Looking among crystals of four elements for one with the wanted Debye temperature

Using MACE-MPA-0 in MACE, the Debye temperature of 10 crystals of four elements is calculated one at a time until one comes to 474 K, within 9 K.

We already know the mean atomic mass of all the candidates. They are listed here:

| candidate | mean atomic mass (u) |
|---|---|
| Sr2NbRuO6 (P4/mmm) | 47 |
| TaNb2Co8Mo (P-4m2) | 78 |
| LaYAu2O4 (P-3m1) | 86 |
| La2AlBiO6 (R-3) | 61 |
| Zn2BeHgS4 (P3m1) | 59 |
| AlGa3Ag4O8 (P-3m1) | 50 |
| Ba3Al3Si2Ge (R32) | 69 |
| GaIn4As2P3 (R3m) | 77 |
| Zr3Al2MoN2 (P3m1) | 56 |
| TiGe3As4O2 (P1) | 60 |

For crystals of four elements, earlier results suggest that the mean atomic mass and the Debye temperature mostly move in opposite directions: a higher mean atomic mass tends to mean a lower Debye temperature. I chose the candidates with this in mind.

Starting with TiGe3As4O2, the result was 216 K.

Since the result is below the target, I moved to a lower mean atomic mass and took AlGa3Ag4O8 (50 u), which gave 427 K.

The linear estimate from the last two results is a mean atomic mass of about 48 u. The remaining candidate nearest to that is Sr2NbRuO6, at 47 u, and it gave 469 K.

Since that is close enough to 474 K, this crystal is the one the search was meant to find, and the search ends after three runs.